Search over pressure for a target density of Y2ScAlN4 (P2/m)

Which pressure gives Y2ScAlN4 (P2/m) a density of 5.36 g/cm³, to within 0.01 g/cm³? This is determined by calculations with PBEsol in VASP. Calculations are limited to 0, 2, 4 and 6 GPa.

Starting at 0 GPa gives 5.25 g/cm³. Value too low. The correction follows from the fact that pressure raises the density, so 2 GPa is run next and gives 5.31 g/cm³. A straight line through the last two runs reaches the target at about 3.7 GPa. The nearest available setting is 4 GPa, which gives 5.36 g/cm³. This matches the target within tolerance. Three runs in total.